For SrTe (rock salt), we look for the share of Te replaced by S at which the density comes to 3.875 g/cm³, allowing 0.060 g/cm³ either way. We use MACE-MPA-0 in MACE for each calculation. Only the settings 0, 25, 50, 75 and 100 % can be used for the runs, so we have to pick from this list.

The first run, at 50 %, gives 4.190 g/cm³. This value is above the target. With only one run, we cannot yet tell which direction helps, so we try 100 % next and get 3.570 g/cm³. The linear estimate from the last two runs is about 75 %. The closest setting we can use is 75 %, which gives 3.899 g/cm³. We have hit the target of 3.875 g/cm³ closely enough, so no more runs are needed. In total the search took three runs.